PBEsol calculations in the unnamed code are used to find the share of Pt replaced by Pd at which the lattice parameter c of PtSi (Pnma) equals 6.02 Å to within 0.01 Å. Runs are available at 0, 25, 50, 75 and 100 % and at no other settings.

The search opens with a run at 50 %, which gives 5.97 Å. The result is lower than wanted. Which way to move is not yet known from one run, so the next calculation is at 0 %. It gives 5.91 Å. Drawing a straight line through the last two points puts the target near 92 %. We run the closest available setting, 100 %, and obtain 6.09 Å. Between 50 % and 100 % the result crosses the target, so the next run is at 75 %. It gives 6.02 Å. The result is close enough to the target of 6.02 Å, and no further runs are needed.